The goal is a bulk modulus of 16 GPa for CsAu (CsCl type), within 1 GPa. We vary the pressure and calculate with PBEsol in Quantum ESPRESSO 7.5. Calculations are available only at 0, 1.5, 3 and 4.5 GPa.

At 1.5 GPa, the result is 23 GPa. This is too high. One run does not show which way to go. A second run at 4.5 GPa gives 37 GPa. The last two runs suggest, by a straight line, about 0.0 GPa. The closest setting we can use is 0 GPa. It yields 15 GPa. The target is reached within the tolerance. In total, three runs were made.